### A screen of crystals of space group P2/m by Young's modulus

Which of 15 crystals of space group P2/m has a Young's modulus of 135.32 GPa, within 10.00 GPa? This is answered by calculating the Young's modulus of one candidate at a time, with PET-OMAD-S in UPET.

Listed below is the formation energy for each candidate, known from calculations carried out earlier.

\begin{tabular}{lr}
\hline
candidate & formation energy (eV/atom) \\
\hline
Hf4Si3Ge & -0.54 \\
Sc2AlGaN4 & -1.39 \\
Cu5Pt & -0.07 \\
Sc4Ga3InN8 & -1.02 \\
Sn2Pb2P2BrCl & -0.38 \\
Ti3Ta2NbC6 & -0.87 \\
Zn3Ga3Pt4 & -0.53 \\
W3MoSi8 & -0.48 \\
CuAu3Sn2Sb2 & -0.10 \\
CuAu3Sb4 & -0.02 \\
Si5Pb & 0.19 \\
ScAl2GaN4 & -1.21 \\
NbW3Si8 & -0.48 \\
Al5Cd & 0.07 \\
TaWMo2 & -0.07 \\
\hline
\end{tabular}

Within crystals of space group P2/m, previous results show an opposite trend between the two properties: as the formation energy increases, the Young's modulus mostly decreases. The next candidate is chosen with this in mind.

For the first candidate, Zn3Ga3Pt4, the calculation gives 116.54 GPa. The last result is too low, so a crystal with a lower formation energy is next: Hf4Si3Ge, whose formation energy is -0.54 eV/atom. It gives 137.46 GPa. This is the crystal that was looked for, found after two runs.